**Search among films with (10-10) faces that contain nitrogen for a target ionisation energy**

We require a crystal, from 11 films with (10-10) faces that contain nitrogen, whose ionisation energy is 5.9 eV (tolerance 0.1 eV). Each candidate is calculated in turn with the unnamed plane-wave code at the PBEsol level. Previous calculations provide the mean nearest-neighbour distance for each candidate, as follows.

```
candidate         crystal structure                    film  mean nearest-neighbour distance (Å)
GaIn5N6(10-10)                 P31m                  15.6 Å                                 2.05
Sc2InN3(10-10)                P-3m1                   8.4 Å                                 2.08
ScInN2(10-10)                  R-3m                   3.8 Å                                 2.12
Al3GaB2N6(10-10)                  –   9 Å, B at the surface                                 1.70
In6PN5(10-10)                  P31m                  10.9 Å                                 2.15
ScGaN2(10-10)                  R-3m                   3.6 Å                                 1.97
AlN(10-10)                 wurtzite                  16.2 Å                                 1.86
InN(10-10)                 wurtzite                   6.1 Å                                 2.07
Al4As3N(10-10)                    –  14 Å, N at the surface                                 2.25
Mg3N2(10-10)               P6_3/mmc                   6.0 Å                                 2.03
GaN(10-10)                 wurtzite                  11.0 Å                                 1.89
```

For films with (10-10) faces that contain nitrogen, previous results indicate that the ionisation energy is mostly lower where the mean nearest-neighbour distance is larger. The choice of the next candidate follows this trend. The first calculation, for ScGaN2(10-10), yields 4.5 eV. This is below the target, so a crystal with a smaller mean nearest-neighbour distance was chosen next: Al3GaB2N6(10-10), whose mean nearest-neighbour distance is 1.70 Å. It gives 6.3 eV. Being too high, this points towards a larger mean nearest-neighbour distance. The candidate AlN(10-10), with a mean nearest-neighbour distance of 1.86 Å, gives 5.7 eV. Search closed after three runs. On the results to date and the rule used to guide the search, the required crystal should have a mean nearest-neighbour distance between 1.70 Å and 1.86 Å. None of the candidates not yet tried falls within that range. The nearest result was that of AlN(10-10), at 5.7 eV.